### Finding the thickness of a hydrogen-capped film with (110) faces at which SiGe (zinc blende) reaches a target band gap

The aim is the thickness of a hydrogen-capped film with (110) faces that brings the band gap of SiGe (zinc blende) to 1.5 eV, within 0.1 eV. Calculations with WC in SIESTA 5.4.2 answer this. Structural relaxation was carried out beforehand with PBEsol. Calculations are available only at 3.9, 5.9, 7.9 and 9.8 Å.

We start at 9.8 Å, which gives 1.1 eV.

The value from the first run, made at an extreme setting, is below the target. The search therefore moves to the settings on one side, starting with 7.9 Å, which gives 1.2 eV.

Right direction, but not far enough. The next run, at 5.9 Å, gives 1.5 eV.

The target of 1.5 eV is thus met within tolerance, after three runs.